The question here is which uniaxial strain along z gives SiC (P6_3mc) a width of the top valence band of 2.60 eV, within 0.01 eV, and we settled it with PBEsol calculations in the unnamed plane-wave code. Calculations are available only at 0, +0.75, +1.5, +2.25 and +3 %, so the answer is limited to these settings.

Starting at +3 %, we obtain 2.62 eV. With the first run at an extreme setting giving too high a value, there was only one way to go, and +1.5 % was run next, giving 2.55 eV.

A linear estimate from the last two runs points to about +2.57 %. We used +2.25 %, as near to this as possible, and found 2.59 eV. The result falls within the tolerance, so no further runs are needed. In total the search took three runs.